Question: which of 12 zinc-doped crystals reaches a substitution energy of 2.066 eV, to within 0.100 eV? Candidates are run one after another with MACE-MPA-0 in MACE.

Earlier calculations have already provided the change in volume per atom for all candidates. They are:

| candidate | crystal structure | defect | change in volume (%) |
|---|---|---|---|
| BaSi2 | P4_132 | Zn-doped, cell of 24 atoms | 0.6 |
| InAgS2 | I-42d | Zn-doped, cell of 32 atoms | −1.1 |
| Al3Ga2SbAs4 | R3m | Zn-doped, cell of 30 atoms | 0.4 |
| AlIn5As4P2 | Pmm2 | Zn-doped, cell of 24 atoms | −1.5 |
| AlAs | NiAs type | Zn-doped, cell of 36 atoms | 0.1 |
| TiAl4Cu | I4/mmm | Zn-doped, cell of 24 atoms | 0.8 |
| AlGa3O6 | R3 | Zn-doped, cell of 40 atoms | 0.8 |
| Al2Cu | CdI2 type | Zn-doped, cell of 27 atoms | −0.3 |
| AlCuSi2N4 | I-4 | Zn-doped, cell of 32 atoms | 1.0 |
| AlAg | Pm | Zn-doped, cell of 32 atoms | −0.2 |
| TiNbAl2Ru4 | R-3m | Zn-doped, cell of 32 atoms | 0.1 |
| CdHgS2 | R3m | Zn-doped, cell of 28 atoms | −2.1 |

In earlier results for zinc-doped crystals, the ones with a larger change in volume per atom have mostly had a higher substitution energy too. We use this to pick the next candidate.

Starting with Zn-doped TiAl4Cu, we get 0.103 eV. That is too low, so next comes a crystal with a larger change in volume per atom: Zn-doped AlCuSi2N4, at 1.0 %. It gives 2.028 eV. This crystal is the one we were after, and the search ends.